Searching among crystals of the Cu3Au type for a wanted density

Target: a density of 8.662 g/cm³, with a tolerance of 0.300 g/cm³. Candidates: 12 crystals of the Cu3Au type. Each is calculated in turn with PBE in VASP. Below, each candidate appears with its mean atomic mass, which is already known.

| candidate | mean atomic mass (u) |
|---|---|
| La3Ga | 122 |
| Co3Au | 93 |
| Fe3Ge | 60 |
| VPd3 | 93 |
| PrTl3 | 189 |
| TaAg3 | 126 |
| AgP3 | 50 |
| Fe3Sn | 72 |
| CrAl3 | 33 |
| AlPd3 | 87 |
| NbCo3 | 67 |
| Ta3Ni | 150 |

Among crystals of the Cu3Au type, a higher mean atomic mass has mostly gone with a higher density in earlier results, and this guides which candidate we try.

For CrAl3, the first crystal calculated, the density is 3.724 g/cm³. Because the result is too low, VPd3 is calculated next. Its mean atomic mass of 93 u is higher, and it yields 10.388 g/cm³. Drawing a straight line through the two latest results gives a mean atomic mass of about 77 u. We take Fe3Sn, at 72 u the closest of those left, and get 8.582 g/cm³. That matches the target within the tolerance. This crystal is the one we were looking for.